### MoSi2 (P6_222): formation energy against share of Si replaced by Ge

Aim: find the share of Si replaced by Ge at which MoSi2 (P6_222) has a formation energy of -0.38 eV/atom (tolerance 0.02 eV/atom). Method: PBEsol, run in GPAW. The available settings are 0, 33.3, 50, 83.3 and 100 %. No runs are possible between or beyond them.

Starting at 100 % gives -0.22 eV/atom. An end setting was used first and its value is too high. Only one side is left to search, and 50 % comes next, with -0.37 eV/atom. This is close enough to -0.38 eV/atom, so the search ends here, after two runs.